The mean nearest-neighbour distance of CaMg14Nb (P-6m2) should come to 3.0407 Å, within 0.0010 Å. I searched for the biaxial strain in the (0001) plane that does this, using r2SCAN+D3(BJ) in the unnamed plane-wave code. We can only run it at -1.6, -0.8, 0, +0.8 and +1.6 %.

At 0 %, the result was 3.0561 Å. The value so far is too high. We know that stretching a crystal usually moves its atoms apart. So I tried −0.8 % next. It gives 3.0488 Å. From the last two runs, a linear estimate gives roughly −1.69 %. So I ran −1.6 %, the nearest setting. That gave 3.0412 Å. This lies within the tolerance of the target. The search took three runs.